One candidate at a time, HSE06 calculations in VASP 6.6.1 give the ionisation energy of 15 films that contain magnesium, until one reaches 4.187 eV within 0.100 eV. Before the calculations, each structure was relaxed with r2SCAN. Earlier calculations give the band gap of each candidate, listed below.

```
candidate         crystal structure                    film  band gap (eV)
Mg5ZnO6(010)                   Cmmm                   6.3 Å           3.78
MgZn2Se3(11-20)                P3m1                   8.1 Å           3.20
MgO(11-20)                 wurtzite                   5.0 Å           4.20
Mg2TeSe(11-20)                    –  8 Å, Te at the surface           3.56
CaMg2Sb2(10-11)               P-3m1                  14.2 Å           1.54
MgScGa(110)            half-Heusler                   9.0 Å           0.44
MgZnO2(110)                  P4/mmm                   8.5 Å           2.87
Mg2TaN3(010)                   C2/m                   9.2 Å           1.48
MgTe(10-10)               NiAs type                  14.5 Å           1.93
KMgNiIO6(11-20)                P312                  10.4 Å           1.91
MgZn2CdS4(010)                   Cm                   9.8 Å           3.56
Mg2Si(110)             antifluorite                   9.0 Å           1.00
MgHg2Te2S(11-20)               P3m1                   4.5 Å           2.50
MgH2(001)                    rutile                  13.5 Å           4.42
MgCdAsCl(11-20)                P3m1                   4.4 Å           2.14
```

Among films that contain magnesium, a larger band gap has mostly gone with a higher ionisation energy in earlier results. The search uses this as a guide.

1. We start with MgZn2CdS4(010), which gives 6.847 eV.
2. The result is too high. Next is MgScGa(110), whose band gap is smaller (0.44 eV), giving 4.137 eV.

With the target of 4.187 eV met within tolerance, this crystal ends the search. In total, two runs were made.